Our task is to locate the share of La replaced by Lu that brings the formation energy of La3YO6 (Pm) to −3.500 eV/atom, within 0.007 eV/atom, by means of PBEsol calculations in CP2K 2026.2. Runs may be carried out at 0, 33.3, 66.7 and 100 %, and at no other settings.

The calculation at 100 %, our starting point, gives −3.584 eV/atom. The first run was placed at one end of the range of settings, and its result came out too low. Only settings on one side are left to try, so the search moves to 66.7 %, which gives −3.513 eV/atom. Since the last step moved toward the target without reaching it, we continue to 33.3 %, where the result is −3.478 eV/atom. We conclude that the target of −3.500 eV/atom cannot be met with the available settings. It falls between the results for 33.3 % and 66.7 %, neighbours in the list, and both miss the tolerance. The closest result, −3.513 eV/atom, belongs to 66.7 %. A linear fit between the two points reaches the target at about 54 %.